### Finding the right pressure for the density of Cr2O3 (R-3c)

In this part we want to find the pressure at which the density of Cr2O3 (R-3c) reaches 5.36 g/cm³, within 0.01 g/cm³. To answer this we ran calculations with PBE in GPAW. Only the settings 0, 2.5, 5, 7.5 and 10 GPa were possible for the runs.

The first run, at 2.5 GPa, gives 5.24 g/cm³.

So far the value is too low. We know that pressure raises the density, so the next step was 5 GPa, which gave 5.30 g/cm³.

A straight line through the last two runs reaches the target at about 7.5 GPa. The nearest setting we can use is 7.5 GPa, and it gives 5.36 g/cm³.

That is within the tolerance, so the search stops here.